### Which of the crystals that contain nitrogen reaches the wanted effective hole mass

Among 10 crystals that contain nitrogen, the one with an effective hole mass of 1.01 mₑ, within 0.04 mₑ, was sought by calculating one candidate after another with LAK in VASP 6.6.1. The calculations start from structures that had already been relaxed with PBE. The following table gathers the band gap of the candidates, taken from earlier calculations.

| candidate | structure | band gap (eV) |
|---|---|---|
| Si2GeSn2CN8 | Pm | 1.55 |
| YScAlN3 | P3m1 | 0.99 |
| YAlN2 | I4_1/amd | 1.84 |
| Sc4Al2GaN7 | I4mm | 0.95 |
| Hf2SiN4 | I-42d | 2.21 |
| YScN2 | I4_1/amd | 0.68 |
| YScAlGaN4 | P2/m | 1.38 |
| Ba2Hf2N3Cl3 | P-4m2 | 0.66 |
| Al2BAsN4 | Pm | 1.72 |
| ScInN2 | C2 | 2.02 |

Earlier results for crystals that contain nitrogen show that those with a larger band gap mostly have a larger effective hole mass, and this guided the choice of candidates. For YScAlGaN4, the first candidate, the calculated effective hole mass is 0.36 mₑ. Being too low, the result leads to Hf2SiN4, a candidate with a larger band gap of 2.21 eV. Its calculation gives 1.02 mₑ. That matches 1.01 mₑ within the tolerance, so this crystal is the one being looked for.